The aim is to find the pressure at which the lattice parameter a of Cu2ClF (P4/mmm) reaches 3.4306 Å, within 0.0070 Å. This is determined by calculations with r2SCAN in VASP. No settings other than 0, 2, 4 and 8 GPa are accessible to calculation.

The initial run is made at 8 GPa and gives 3.3754 Å.
At this stage the result was too low. It is known that pressure usually shortens the lattice parameters. Accordingly, the search moved to 4 GPa, where the calculated value was 3.4333 Å.
This satisfies the tolerance. In total the search comprised two runs.
By interpolation between the calculated points, the setting for exactly 3.4306 Å is about 4.19 GPa.